# Finding the biaxial strain in the (100) plane that gives Si2GeO6 (C222) the wanted mean nearest-neighbour distance

Using r2SCAN in VASP 6.6.1, I search for the biaxial strain in the (100) plane at which the mean nearest-neighbour distance of Si2GeO6 (C222) equals 1.6278 Å, within 0.0008 Å. The settings at which I am able to carry out runs are 0, +1.2, +2.4 and +3.6 %.

I begin at 0 %, which gives 1.6225 Å. My result is too low at this point. Since stretching a crystal usually moves its atoms apart, the next setting should be +2.4 %. It gives 1.6301 Å.

The linear estimate from the last two runs puts the target at about +1.7 %. The nearest setting I can use is +1.2 %, and there I get 1.6262 Å. Between the neighbouring settings +1.2 % and +2.4 % the result passes 1.6278 Å, but neither of them comes within the tolerance. Of the two, +1.2 % is closer, giving 1.6262 Å. If I draw a straight line between them, it meets the target at roughly +1.7 %.